Here the goal is a density of 5.28 g/cm³ for CdSnSb2 (I-42d), within 0.01 g/cm³, and the setting to vary is biaxial strain in the (001) plane. All runs use optB88-vdW in CP2K. As for the grid, it covers -1.5, -0.75, 0, +0.75 and +1.5 % and nothing in between, since no other settings could be run.

First try: -0.75 %, which gives 5.38 g/cm³.

The value so far is too high. Since stretching a crystal usually lowers its density, the next setting to try is +0.75 %, which gave 5.31 g/cm³.

The last two results, joined by a straight line, hit the target at roughly +1.39 %. So next is +1.5 %, giving 5.28 g/cm³.

That matches 5.28 g/cm³ within tolerance, so the search is done.